Which pressure gives ZrHfS4 (P-3m1) a minimum direct gap of 1.723 eV, within 0.010 eV? Runs with r2SCAN in Quantum ESPRESSO settle this. All structures were first relaxed using PBE+D3(BJ). Only 0, 1, 2 and 4 GPa may be used as settings for the runs.

Run 1 at 2 GPa: 1.552 eV. This is too low, and one run does not show which way to go, so a second run is made at 4 GPa. It gives 1.434 eV.

A straight line through the last two runs reaches the target at about -0.9 GPa. The nearest available setting is 0 GPa, which gives 1.729 eV. That lies within the tolerance, and the search is complete after three runs.